The aim is to find the strain along [010] under uniaxial stress at which WMo2Si6 (C222) has a maximum zone-centre phonon frequency without LO shift of 424.4 cm⁻¹, to within 2.0 cm⁻¹. Calculations use PET-OMAD-S in UPET 0.3.1. The choice of setting is limited to -4.5, -3, -1.5 and 0 %.

First run: −1.5 %, giving 410.6 cm⁻¹.

The value is too low, and the direction is not yet known. A run at −4.5 % gives 446.6 cm⁻¹.

Drawing a straight line through the last two results gives about −2.6 %. At −3 %, the nearest setting, the result is 423.2 cm⁻¹.

This is within the tolerance, so the search ends.